**Finding the biaxial strain in the (001) plane that gives TaNb2Se6 (C2/m) a chosen strain normal to the plane**

At which biaxial strain in the (001) plane does the strain normal to the plane of TaNb2Se6 (C2/m) come to -0.733 %, within 0.200 %? This is answered with PBE+D3(BJ) in VASP 6.6.1. Runs are available only at -3, -1.5, +1.5 and +3 %.

At +3 %, the first run gives -1.540 %.

The next run uses -1.5 % and gives 0.857 %. This choice follows from the last result, which was too low, and from the fact that a crystal that is stretched in a plane usually gets thinner across it.

A straight line through the last two points crosses the target at about +1.5 %. The run at +1.5 %, the nearest setting, gives -0.781 %.

This meets the target of -0.733 % within the tolerance. The search is complete.